For Al2B3P5 (Cm), the share of P replaced by As required to bring the lattice parameter c to 8.830 Å, within 0.020 Å, was established by a series of PET-MAD-S 1.6+D3(BJ) calculations with UPET. No runs are possible at settings other than 0, 40, 60, 80 and 100 %.

A value of 8.592 Å resulted from the initial run at 40 %. The value was too low. To establish the direction of the change, a further run was carried out at 0 %, which gave 8.457 Å. A step in the opposite direction, to 60 %, was taken because the previous one had increased the deviation. This gave 8.697 Å.

From a straight line through the two most recent points, the target is expected at about 93 %. The run at 100 %, the nearest available setting, yielded 8.876 Å. With the target between the values obtained at 60 % and 100 %, the setting 80 % was tried next, giving 8.821 Å. This is within the tolerance, and the search was therefore ended.